For SnO2 (rutile), the biaxial strain in the (100) plane giving an effective hole mass of 1.66 mₑ, within 0.03 mₑ, is located through PBEsol calculations in Quantum ESPRESSO. The answer must come from runs at -2.25, -1.5, -0.75 and 0 %, since these are the only settings that can be computed.

At 0 %, the result is 1.40 mₑ. The opening run at the end of the available range fell short of the target. With one side excluded, -0.75 % is tried next. It gives 1.46 mₑ.

The last step went the right way but not far enough. The next run, at -1.5 %, gives 1.66 mₑ. That meets the target within the tolerance. The search stops here after three runs.